Out of 10 crystals of space group P4_1, we want the one with a lattice parameter a of 3.77 Å, give or take 0.01 Å. Each candidate gets its own PBE run in VASP 6.6.1.

What we know going in is the mean atomic mass of every candidate:

| candidate | mean atomic mass (u) |
|---|---|
| TmFeBC | 61.9 |
| LaNiB2 | 54.8 |
| SmNiB2 | 57.7 |
| LaCrBC | 53.4 |
| PrCrC2 | 54.2 |
| LaFeB2 | 54.1 |
| ErMnBC | 61.3 |
| NdFeC2 | 56.0 |
| LaMnC2 | 54.5 |
| LaNiBC | 55.1 |

For crystals of space group P4_1, a higher mean atomic mass mostly goes with a smaller lattice parameter a. That is what earlier results show. So it guides our choice. Start with LaCrBC. It comes out at 4.05 Å. Above target. Next is TmFeBC, whose mean atomic mass is higher, at 61.9 u. We get 3.72 Å. The straight line through the last two results hits the target near 60.6 u in mean atomic mass. Of the crystals left, ErMnBC is nearest, with 61.3 u. It comes out at 3.77 Å. So the answer is ErMnBC, with 3.77 Å. We needed three runs to get there.